This entry searches for the pressure at which MoC (WC type) has a Drude plasma energy of 4.23 eV, within 0.01 eV. All runs use r2SCAN in the unnamed plane-wave code. Runs are available only at 0, 5, 10, 15 and 20 GPa.

At 0 GPa, the first run gives 4.16 eV. The first run sat at an extreme setting and came out too low. That leaves settings on one side only. 5 GPa is next. It gives 4.22 eV. This meets the target of 4.23 eV. No further runs.